Here 8 crystals that contain lanthanum are searched for a formation energy of -1.8334 eV/atom, within 0.0500 eV/atom, with one candidate at a time calculated by PBEsol in GPAW.

Listed below is the mean nearest-neighbour distance of each candidate, taken from earlier calculations.

<table>
<tr><th>candidate</th><th>structure</th><th>mean nearest-neighbour distance (Å)</th></tr>
<tr><td>LaAl2</td><td>cubic Laves</td><td>3.016</td></tr>
<tr><td>La2Ti2O7</td><td>Fd-3m</td><td>2.057</td></tr>
<tr><td>LaLuNb2S8</td><td>I-4</td><td>2.379</td></tr>
<tr><td>LiLaAg2</td><td>P4/mmm</td><td>3.079</td></tr>
<tr><td>La2PtSi6</td><td>Amm2</td><td>2.533</td></tr>
<tr><td>La2Hg3Pt3</td><td>Amm2</td><td>2.886</td></tr>
<tr><td>LaNi2Si</td><td>R-3m</td><td>2.496</td></tr>
<tr><td>LaFeAsO</td><td>P4/nmm</td><td>2.331</td></tr>
</table>

For crystals that contain lanthanum, earlier results indicate that the formation energy is mostly higher where the mean nearest-neighbour distance is larger. The search uses this as a guide.

The search starts with La2PtSi6, which gives -0.5745 eV/atom. Since the result is too high, the next candidate has a smaller mean nearest-neighbour distance. This is La2Ti2O7, at 2.057 Å, and it gives -3.3521 eV/atom. On a straight line through the two latest results, the target lies near a mean nearest-neighbour distance of 2.317 Å. Among the remaining candidates, LaFeAsO (2.331 Å) is closest and yields -1.8427 eV/atom. The crystal thus meets the target within the tolerance, and the search ended.